The aim is to find, among 15 crystals of the Cu3Au type, a crystal whose Fermi velocity is 9.272 ×10⁵ m/s within 0.400 ×10⁵ m/s. We use LDA in VASP 6.6.1 and calculate one candidate at a time. The volume per atom of each candidate is known from previous calculations and is given in the table.

| candidate | volume per atom (Å³) |
|---|---|
| Pt3Sn | 15.861 |
| InAu3 | 17.530 |
| Al3Cu | 14.404 |
| La3Al | 28.204 |
| Ni3Pd | 11.186 |
| VRh3 | 12.981 |
| ZnPt3 | 14.336 |
| ZrAl3 | 16.541 |
| MnNi3 | 10.322 |
| AlPd3 | 13.947 |
| Al3Rh | 13.921 |
| Nb3Si | 16.270 |
| Fe3Au | 12.262 |
| LiFe3 | 10.124 |
| Fe3Ge | 11.129 |

Among crystals of the Cu3Au type, a larger volume per atom has in earlier results mostly gone with a higher Fermi velocity, and we use this to pick the next candidate.

1. For ZnPt3, the first candidate, the Fermi velocity is 4.620 ×10⁵ m/s.
2. We need a higher value, so we choose InAu3 with its larger volume per atom of 17.530 Å³. It gives 11.662 ×10⁵ m/s.
3. From the last two results, a linear estimate suggests a volume per atom of about 16.446 Å³. We take ZrAl3, the nearest remaining crystal at 16.541 Å³, and get 7.170 ×10⁵ m/s.

We did not find the crystal we were looking for. The results and the guiding rule narrow the volume per atom down to the range from 16.541 Å³ to 17.530 Å³, yet no untried candidate on our list sits inside it. Of everything computed, ZrAl3's value of 7.170 ×10⁵ m/s came closest.